Using SIESTA with LDA, the elastic constant C13 was computed candidate by candidate to find which of 10 crystals of space group R-3m comes to 50.1 GPa within 3.0 GPa. The volume per atom of each candidate, known from earlier calculations, is listed in the following table.

```
candidate  volume per atom (Å³)
InAgO2                   14.353
CaP2C                    25.348
GaS                      20.866
AlAg                     15.819
NaN3                     13.418
Zn3CdCl8                 20.774
Ti3Pb2S2                 19.805
LiIn3O2                  18.792
NbInS4                   19.417
BaZrN2                   15.331
```

In earlier results for crystals of space group R-3m, a larger volume per atom usually came with a lower elastic constant C13. Candidates were selected with this in mind.

To begin, BaZrN2 is taken, giving an elastic constant C13 of 80.7 GPa. Too high. A crystal with a larger volume per atom is chosen, LiIn3O2 (18.792 Å³), and gives 50.9 GPa. The search thus ends with this crystal, which meets the target within the tolerance.